The goal is a minimum direct gap of 1.81 eV for AlB2N3 (P6_3/mmc), within 0.03 eV. We look for the pressure that gives it. The runs use PBE+D3(BJ) in Quantum ESPRESSO. Nothing between the listed points is computed. The available settings are 0, 1.5, 3 and 6 GPa.

At 0 GPa, the first run gives 2.39 eV. With the extreme setting yielding an excessive value in the first run, the remaining candidates all lie on a single side. The subsequent calculation at 3 GPa returns 2.04 eV. A linear estimate from the last two points puts the target near 5.0 GPa. We run at 6 GPa, the closest available setting. That gives 1.82 eV. This meets the target 1.81 eV within the tolerance. No more runs are needed.